Screening crystals of space group Fm-3m for a given Young's modulus

The question was which of these 11 crystals of space group Fm-3m reaches a Young's modulus of 259.5 GPa, give or take 7.0 GPa. I worked through them one by one with r2SCAN in the unnamed plane-wave code.

For each candidate, the formation energy is known from calculations done before:

\begin{tabular}{lr}
\hline
candidate & formation energy (eV/atom) \\
\hline
Sr2MgBiO6 & -2.140 \\
Sr2TiGeO6 & -2.982 \\
Cs2SnCl6 & -1.803 \\
SrNb2PbO6 & -2.635 \\
CoPt7 & -0.089 \\
Ca2AlRuO6 & -2.560 \\
Sr2LiReO6 & -2.574 \\
Ca6AuSiN2 & -0.820 \\
Ca2LiReO6 & -2.474 \\
Ba2LiReO6 & -2.592 \\
HfZn3 & -0.082 \\
\hline
\end{tabular}

For crystals of space group Fm-3m, previous results suggest that a higher formation energy tends to mean a lower Young's modulus, and I picked candidates accordingly.

The first candidate was Sr2TiGeO6. Its Young's modulus is 312.2 GPa. The result exceeded the target, and a candidate with a higher formation energy was chosen, Sr2MgBiO6 at -2.140 eV/atom. This gave 149.3 GPa. A straight line through the last two results puts the target at a formation energy of about -2.710 eV/atom. Of the crystals left, SrNb2PbO6 comes nearest (-2.635 eV/atom), and it gave 167.7 GPa. In short, the search is over and nothing matched. The rule behind the search, together with what I have seen so far, puts the wanted formation energy between -2.982 eV/atom and -2.635 eV/atom. Not one of the candidates left to try lies between those values. Across three runs, the closest I came was Sr2TiGeO6, at 312.2 GPa.